Question: which of 12 crystals of space group P-43m reaches a maximum zone-centre phonon frequency without LO shift of 202.40 cm⁻¹, within 20.00 cm⁻¹? Candidates are taken one by one and calculated with PET-OMat-S in UPET. Here are the volumes per atom of all candidates, taken from earlier calculations.

```
candidate    volume per atom (Å³)
Mg4Se3S                    25.955
Cu4OsN4                    11.483
Si3Ge5                     22.392
Mn4SnN4                    13.204
Ta3SiGe4                   24.570
Nb4Co4SiGe3                15.438
Ge5Sn3                     28.478
Mg4VN4                     12.421
Mg4TeSe3                   28.728
Cu4HN                      10.894
Ta3SiC4                    13.315
Ag3AuCl4                   27.589
```

In previous results for crystals of space group P-43m, the maximum zone-centre phonon frequency without LO shift is mostly lower when the volume per atom is larger. That trend guides which candidate to try.

First calculated: Nb4Co4SiGe3, giving 334.11 cm⁻¹. That is above the target, so the next candidate has a larger volume per atom: Si3Ge5, at 22.392 Å³. It gives 391.52 cm⁻¹. The calculation for Si3Ge5 moved away from the target. The volume per atom does not decide everything, and the search continues from here. Since the value lies above the target, we take Ag3AuCl4, whose volume per atom is larger at 27.589 Å³. Its result is 193.55 cm⁻¹. So this crystal meets the target 202.40 cm⁻¹, and no further candidates need to be checked.